Target band gap among crystals that contain aluminium

Task: find which of 8 crystals that contain aluminium has a band gap of 1.78 eV, within 0.07 eV. The band gap is calculated for one candidate at a time with rev-vdW-DF2 in Quantum ESPRESSO. The mean atomic mass is available for all candidates beforehand:

| candidate | structure | mean atomic mass (u) |
|---|---|---|
| AlGa2N3 | Cmcm | 34.7 |
| AlB3P2N2 | Pmm2 | 18.7 |
| AlGaBSb3 | Cm | 78.8 |
| Al2TlSbC | P4mm | 78.4 |
| Al2InBN4 | P3m1 | 29.5 |
| AlB5P6 | Pm | 22.2 |
| AlGaB2N4 | Pmm2 | 21.8 |
| NaAlBrN | R3m | 36.0 |

Earlier results for crystals that contain aluminium indicate that those with a higher mean atomic mass mostly have a smaller band gap, and the search uses this.

The search starts with AlGaBSb3, whose band gap comes out as 0.00 eV. This is too low, so the next candidate has a lower mean atomic mass: AlGa2N3, with 34.7 u. It gives 1.76 eV. The crystal therefore meets the target 1.78 eV, which completes the search.